# Search over strain along [010] under uniaxial stress for a target mean nearest-neighbour distance in Si2GeN4 (Pm)

At which strain along [010] under uniaxial stress does the mean nearest-neighbour distance of Si2GeN4 (Pm) come to 1.755 Å, within 0.001 Å? This is determined by calculations with PBEsol in VASP. The search is confined to -3, -1.5, 0, +1.5 and +3 %, since runs are possible at these settings only.

A first run at 0 % gives a value of 1.749 Å. The result so far is too low, and stretching a crystal usually moves its atoms apart. On that basis the search continues with +1.5 %, which returns 1.752 Å. A straight line through the last two runs reaches the target at about +3.0 %. The nearest available setting, +3 %, gives 1.755 Å. The search ends here, since the result is close enough to the target. Total: three runs.